# Searching crystals that contain scandium for a chosen density

Our goal is a density of 4.75 g/cm³, within 0.10 g/cm³, among 13 crystals that contain scandium. We compute the density of one candidate after another with SevenNet-l3i5 in SevenNet. The mean atomic mass is known for all candidates. The table collects it.

```json
[
  {"candidate": "Sc2CoMoO6", "structure": "C2/m", "mean atomic mass (u)": 34.08},
  {"candidate": "ScAlCu2O4", "structure": "C2/m", "mean atomic mass (u)": 32.88},
  {"candidate": "YSc2AlInN5", "structure": "Imm2", "mean atomic mass (u)": 39.07},
  {"candidate": "Sc3ZrHf4Si4Ge4", "structure": "Cm", "mean atomic mass (u)": 83.93},
  {"candidate": "Sc5InN6", "structure": "C2/m", "mean atomic mass (u)": 35.30},
  {"candidate": "Sc3AlO6", "structure": "R3", "mean atomic mass (u)": 25.78},
  {"candidate": "YScIn2N4", "structure": "P1", "mean atomic mass (u)": 52.44},
  {"candidate": "LaScTaNbO8", "structure": "Cm", "mean atomic mass (u)": 48.81},
  {"candidate": "KScTi2O6", "structure": "P4/mmm", "mean atomic mass (u)": 27.58},
  {"candidate": "La2YScBe4O10", "structure": "P1", "mean atomic mass (u)": 33.76},
  {"candidate": "Sr2ScNbO6", "structure": "P4/mmm", "mean atomic mass (u)": 40.91},
  {"candidate": "Y2ScInN4", "structure": "R3m", "mean atomic mass (u)": 49.20},
  {"candidate": "YSc2In2N5", "structure": "I4mm", "mean atomic mass (u)": 47.85}
]
```

Among crystals that contain scandium, a higher mean atomic mass mostly goes with a higher density, according to earlier results. This guides our next pick.

First we calculate KScTi2O6, which gives a density of 3.94 g/cm³.

Since the value lies below the target, we move to a higher mean atomic mass and take YSc2AlInN5, at 39.07 u. It yields 5.42 g/cm³.

Linear estimate: a mean atomic mass of about 33.87 u. Among the remaining crystals, La2YScBe4O10 (33.76 u) comes nearest, and its result is 5.07 g/cm³.

We need a lower value, so we choose ScAlCu2O4, with a lower mean atomic mass of 32.88 u. Its result is 4.69 g/cm³.

With this crystal the search is complete after four runs, since it is the one we are looking for.